Finding the biaxial strain in the (110) plane at which Y2Mn2O7 (Fd-3m) reaches a target volume per atom

This search varies the biaxial strain in the (110) plane for Y2Mn2O7 (Fd-3m) until its volume per atom comes within 0.02 Å³ of 11.85 Å³. Each run uses SevenNet-0 in SevenNet. Runs are possible only at -1, 0, +1 and +2 %.

A run at 0 % opens the search with 11.54 Å³. The value so far is too low. Since stretching a crystal usually gives it more volume, the next run uses +2 %. It gives 11.84 Å³. This lies within the tolerance, so the search ends after two runs.